## Target volume per atom of LiLa2FeO6 (R-3): determination of the required biaxial strain in the (0001) plane

The biaxial strain in the (0001) plane at which the volume per atom of LiLa2FeO6 (R-3) reaches 11.678 Å³ within 0.030 Å³ is sought. It is determined by CHGNet 0.3.0 calculations with the chgnet package. Only -2.4, -1.2, 0, +1.2 and +2.4 % are supported as settings for new runs.

The calculation at +2.4 % yields 12.103 Å³.

It is known that stretching a crystal usually gives it more volume. With the current value too high, 0 % was therefore chosen next, and 11.774 Å³ was obtained.

From a straight line through the last two results, the target is expected at about −0.7 %. The run at −1.2 %, the nearest possible, gives 11.607 Å³.

The search ends without a match. The results for −1.2 % and 0 %, which are adjacent settings, bracket 11.678 Å³, yet both fall outside the tolerance. −1.2 % comes closest, at 11.607 Å³. Linear interpolation places the target at roughly −0.7 %.

For reference, the runs are tabulated below in the order of execution.

| strain (%) | volume per atom (Å³) |
|---|---|
| 2.4 | 12.103 |
| 0 | 11.774 |
| −1.2 | 11.607 |